Among 11 crystals of two elements, we seek one with a mean nearest-neighbour distance of 2.571 Å, allowing a deviation of 0.040 Å. Each candidate is calculated separately with MS-B86bl, using VASP. The following table lists the candidates together with their mean atomic masses, which were available beforehand.

| candidate | mean atomic mass (u) |
|---|---|
| SrS3 (Aea2) | 45.95 |
| NiC (Cmcm) | 35.35 |
| TiTa (P4/mmm) | 114.41 |
| YN (rock salt) | 51.46 |
| Al2Ir (P-62m) | 82.06 |
| Zn2Si (antifluorite) | 52.95 |
| VRu3 (Cu3Au type) | 88.54 |
| Ag8Sn (I4/mmm) | 109.07 |
| TiRh7 (Fm-3m) | 96.03 |
| Fe3Pt (Cu3Au type) | 90.65 |
| WO3 (ReO3 type) | 57.96 |

For crystals of two elements, earlier results show that the mean atomic mass and the mean nearest-neighbour distance mostly rise together, with a higher mean atomic mass usually meaning a larger mean nearest-neighbour distance. This pattern guided which candidates were tried.

The search begins with WO3, and the calculation gives 1.913 Å. The result is too low. A crystal with a higher mean atomic mass is chosen next, namely Ag8Sn, with 109.07 u, and the calculation gives 2.892 Å. Drawing a straight line through the two most recent results places the target near a mean atomic mass of 92.31 u. The nearest remaining candidate is Fe3Pt (90.65 u), which yields 2.631 Å. From a straight line through the previous two points, the target should correspond to a mean atomic mass of about 86.42 u. The candidate nearest to this is VRu3, with 88.54 u, which gives 2.669 Å. With VRu3, the result moved the wrong way despite the rule of thumb, so other factors besides the mean atomic mass play a part. The search is continued. Being above the target, this calls for a lower mean atomic mass. The next candidate is therefore Al2Ir, whose mean atomic mass of 82.06 u leads to 2.580 Å. With this the search ended, since this crystal meets the target of 2.571 Å, after five runs in total.